At which pressure does the lattice parameter a of Ge5Se3S2 (C2/m) reach 12.901 Å, within 0.005 Å? I answer this question with r2SCAN calculations in VASP 6.6.1. For this question, I am limited to 0, 0.5, 1 and 1.5 GPa.

A run at 0 GPa comes first, and it yields 12.969 Å.

My result is too high at this point. Since pressure usually shortens the lattice parameters, the next setting should be 0.5 GPa. It gives 12.932 Å.

A linear estimate based on the last two runs gives about 0.92 GPa. Since 1 GPa is the nearest setting available, I run it and find 12.899 Å.

The result is close enough to the target, so I end the search after three runs.